Screening of films with (100) faces that contain oxygen for a chosen ionisation energy

To find which of 9 films with (100) faces that contain oxygen has an ionisation energy of 5.35 eV within 0.10 eV, I calculated the candidates one by one using the unnamed code at the r2SCAN+rVV10 level.

Earlier calculations give the mean nearest-neighbour distance for every candidate, as shown below.

| candidate | crystal structure | film | mean nearest-neighbour distance (Å) |
|---|---|---|---|
| ThHfSi2O8(100) | I-4m2 | 10.3 Å | 1.7251 |
| ZrTiO4(100) | Pmma | 7.8 Å | 1.9226 |
| BeO(100) | P4_2/mnm | 11.5 Å | 1.5779 |
| KLaTiO4(100) | P4/nmm | 5.7 Å | 2.0874 |
| Ca4As2O(100) | I4/mmm | 4.5 Å | 2.5557 |
| Ca2SnO4(100) | Pbam | 14.3 Å | 2.1269 |
| Bi2SO2(100) | Pnnm | 5.7 Å | 2.2785 |
| BiVO4(100) | P4/nbm | 5.6 Å | 1.7988 |
| ZrO2(100) | Pca2_1 | 13.3 Å | 2.0198 |

Earlier results for films with (100) faces that contain oxygen show that those with a larger mean nearest-neighbour distance mostly have a lower ionisation energy, and I used this to guide the choice.

1. A first calculation for BiVO4(100) gave 7.83 eV.
2. As the result was above the target, the next candidate needed a larger mean nearest-neighbour distance. Bi2SO2(100), with 2.2785 Å, gave 5.41 eV.

This crystal is the one that was sought, and the search ended after two runs.